The target is a static permittivity of 9.40 for ZnCO3 (R-3c), with a tolerance of 0.05. The setting varied is biaxial strain in the (0001) plane, and each point is calculated with r2SCAN in the unnamed plane-wave code. No settings other than -0.8, 0, +0.8 and +1.6 % can be run.

The first run, at 0 %, gives 9.65.
With the value too high and only one point so far, the next calculation is placed at +1.6 %, which yields 10.38.
A linear estimate from the last two points gives about -0.55 %. The closest setting available, -0.8 %, gives 9.38.
The tolerance is met, and the search concludes.